Worked example: finding the thickness of a film with (001) faces at which Hf2TiN3 (Immm) reaches a chosen density of states near the Fermi level

The task: find the thickness of a film with (001) faces at which Hf2TiN3 (Immm) has a density of states near the Fermi level of 0.760 states/eV per atom, give or take 0.010 states/eV per atom. Each trial is a PBE calculation run in Quantum ESPRESSO. Only the settings 4.7, 9.4, 14.2 and 18.9 Å are open to us, so we work with these.

As a starting point we take 9.4 Å, which gives 0.545 states/eV per atom. Since the result is too low and one point says nothing about the trend, we also try 14.2 Å. This gives 0.532 states/eV per atom.

The last step went the wrong way, so we try 4.7 Å, on the other side. This gives 0.764 states/eV per atom. This is within the tolerance, so the search ends here.